This search runs through 14 crystals of space group C222 to find a maximum zone-centre phonon frequency without LO shift of 317.3 cm⁻¹, allowing 40.0 cm⁻¹. Calculations with SevenNet-l3i5 in SevenNet 0.13.0 are done for one crystal at a time.

The candidates and their known mean atomic masses are listed here.

```
candidate  mean atomic mass (u)
Al4Ni2Mo3                    57
TiC2O6                       19
AuSn8Sb                     127
In2AuSn2                    133
SnC2O6                       27
HfTa2Ge6                    108
Si2CO6                       18
NiAuSn8                     121
Ta3Al4Ni2                    85
Ti2SnO6                      34
CuAuSn8                     121
NiCuSn8                     107
GaInSb2                     107
Sn5Pb3                      152
```

Earlier results for crystals of space group C222 show that those with a higher mean atomic mass mostly have a lower maximum zone-centre phonon frequency without LO shift. This guides the choice. Starting with CuAuSn8, the result is 132.4 cm⁻¹. The result falls short of the target. The next candidate should have a lower mean atomic mass, and NiCuSn8, at 107 u, is chosen. It yields 134.4 cm⁻¹. The value lies below the target. Next comes Ta3Al4Ni2, which has a lower mean atomic mass, namely 85 u, and gives 326.8 cm⁻¹. The result matches the target of 317.3 cm⁻¹ within the tolerance. This crystal is the one looked for.